# Strain along [11-20] under uniaxial stress needed to reach a target volume per atom in Mo2TeS3 (P3m1)

For Mo2TeS3 (P3m1), the question is which strain along [11-20] under uniaxial stress gives a volume per atom of 20.378 Å³, within 0.010 Å³. Calculations with rVV10, run in the unnamed plane-wave code, are used to answer it. Calculations are available only at the following settings: -1, -0.5, 0, +0.5 and +1 %.

A first calculation at +1 % yields 20.406 Å³.

Because stretching a crystal usually gives it more volume, a result that is too high tells us which side to search on. The next run uses +0.5 % and gives 20.348 Å³.

Here the target falls in a gap. The results for the neighbouring settings +0.5 % and +1 % lie on either side of 20.378 Å³, and neither is within the tolerance. The nearest is +1 %, which gives 20.406 Å³. A linear estimate between the two places the target at roughly +0.76 %.